Pressure and the shortest interatomic distance of BP (rock salt)

The target is a shortest interatomic distance of 2.124 Å for BP (rock salt), within 0.002 Å. To find the pressure that gives it, runs with PBEsol in the unnamed code were made. At present, runs can be set up at -2, -1, 0, 0.3, 0.7, 1.5, 3, 5, 7.5 and 10 GPa only.

The first run, at 0 GPa, gives 2.144 Å. So far the value is too high. Since pressure usually brings the atoms closer together, the next setting lies on the side that corrects this, and 0.7 GPa gives 2.141 Å. The last two runs, joined by a straight line, point to about 4.67 GPa. Taking the nearest setting, 5 GPa, gives 2.125 Å. Since the result falls within the tolerance of the target, the search ends.